The density of Ga2In4Sb3P3 (Cm) should come to 5.261 g/cm³, within 0.009 g/cm³. I search over the share of Sb replaced by As, with PBEsol in VASP 6.6.1. My choice is limited to 0, 33.3, 66.7 and 100 %.

I start at 100 %. It gives 5.107 g/cm³.

Since the first run sat at an extreme setting and gave too low a value, only one direction is left to search. The next run used 66.7 %. It gave 5.175 g/cm³.

A straight line through the last two runs reaches the target at about 25 %. The nearest setting available is 33.3 %, which gives 5.238 g/cm³.

Right direction, but not far enough. I go on to 0 %. It gives 5.285 g/cm³.

No setting meets the tolerance. The target lies between the results of 0 % and 33.3 %, but neither is close enough. The closer one is 33.3 %, with 5.238 g/cm³. A straight line between the two results reaches 5.261 g/cm³ at about 17 %.